To find the pressure at which B3AsP2 (Pmm2) attains a volume per atom of 11.69 Å³, within 0.05 Å³, we performed a series of PBEsol calculations with VASP. Since runs are possible only at 0, 4, 8 and 16 GPa, the answer is restricted to these values.

The search started from 0 GPa, which gives a value of 12.21 Å³. It is known that pressure lowers the volume per atom. As the current result was too high, this pointed to 8 GPa as the next setting, and the run there gave 11.66 Å³. This value lies within the tolerance, so the search was complete after two runs.